The question considered is which of 13 crystals of space group Pna2_1 reaches a formation energy of −0.881 eV/atom, with a tolerance of 0.090 eV/atom. The formation energy is computed candidate by candidate, with PBEsol in VASP 6.6.1.

Values of volume per atom from earlier calculations are available for all candidates and are shown here.

```
candidate  volume per atom (Å³)
MgGeAs2                   24.71
GaAlN2                    10.91
CdTiO3                    10.98
MgSiSb2                   30.09
NaInS2                    26.68
MgGeSb2                   31.23
LiNbO3                    10.51
MgGeP2                    22.00
InAgS2                    23.85
MgSiAs2                   23.49
ScAlN2                    11.96
CdSb2                     35.13
ScInN2                    14.79
```

The choice of candidate is guided by earlier results for crystals of space group Pna2_1: where the volume per atom is larger, the formation energy is mostly higher as well.

1. The first calculation, for CdSb2, yields 0.046 eV/atom.
2. To bring the result down, a crystal with a smaller volume per atom is chosen, namely NaInS2 at 26.68 Å³, and it yields −0.861 eV/atom.

With this result the target of −0.881 eV/atom is met within the tolerance, and this crystal is therefore the answer.